Adjustment of biaxial strain in the (100) plane to meet a band gap specification for B3P2N (Imm2)

Target: a band gap of 2.046 eV for B3P2N (Imm2), within 0.009 eV. The setting varied is biaxial strain in the (100) plane, and the band gap is calculated with GFN1-xTB using tblite. Runs are available only at 0, +1, +2 and +3 %.

Starting at 0 % yields 2.079 eV. Too high at the extreme setting means every candidate left lies on one side of it. The next run uses +2 % and returns 1.973 eV. A straight line through the last two runs reaches the target at about +0.6 %. The nearest available setting is +1 %, which gives 2.050 eV. That is within tolerance of the target, so the search stops here.

Below is the complete list of runs, kept in the order they were performed.

```
strain (%)  band gap (eV)
0                   2.079
2                   1.973
1                   2.050
```